**Value of the strain along [010] under uniaxial stress for a chosen density in NaSbO3 (Cmcm)**

At which strain along [010] under uniaxial stress does the density of NaSbO3 (Cmcm) reach 5.341 g/cm³, within 0.006 g/cm³? SevenNet-l3i5 calculations in SevenNet 0.13.0 answer this. Calculations are available only at the following settings: -2, -1, 0, +1 and +2 %.

The first run, at 0 %, gives 5.370 g/cm³. Because stretching a crystal usually lowers its density and the value so far is too high, +2 % is the setting to try next. It gives 5.309 g/cm³. A straight line through the last two runs reaches the target at about +1.0 %. The nearest available setting, +1 %, gives 5.339 g/cm³. With this value inside the tolerance, the search is complete after three runs.